We seek the strain along [111] under uniaxial stress at which TiAlMo6 (Pm-3) has a density of 8.411 g/cm³ (tolerance 0.008 g/cm³). The density is calculated with RPBE, using SIESTA. Restrict the search to -3, -1.5, 0, +1.5 and +3 %, since these are the only settings at which runs can be carried out.

We start at −1.5 % and obtain 8.485 g/cm³. The current result is too high. Given that stretching a crystal usually lowers its density, +1.5 % is the sensible next choice, and it yields 8.407 g/cm³. This is within the tolerance of the target, so the search ends here. By interpolation, the setting for exactly 8.411 g/cm³ is about +1.35 %.